Target band gap of ZnTe (zinc blende): search over the thickness of a film with (110) faces

At which thickness of a film with (110) faces does ZnTe (zinc blende) reach a band gap of 1.421 eV, within 0.010 eV? This is answered with PBE calculations in GPAW. Only the settings 6.6, 10.9, 15.3 and 19.7 Å are available for calculation.

At 15.3 Å, the first run yields 1.500 eV.

The value is too high. The direction is not yet known, so a further run is made at 10.9 Å. It yields 1.632 eV.

The value moved further from the target. The next run is therefore at 19.7 Å, on the other side. It yields 1.415 eV.

The target is met within the tolerance. The search ends with this run.

The following table gives every run described above, in the order of execution.

\begin{tabular}{lr}
\hline
thickness (Å) & band gap (eV) \\
\hline
15.3 & 1.500 \\
10.9 & 1.632 \\
19.7 & 1.415 \\
\hline
\end{tabular}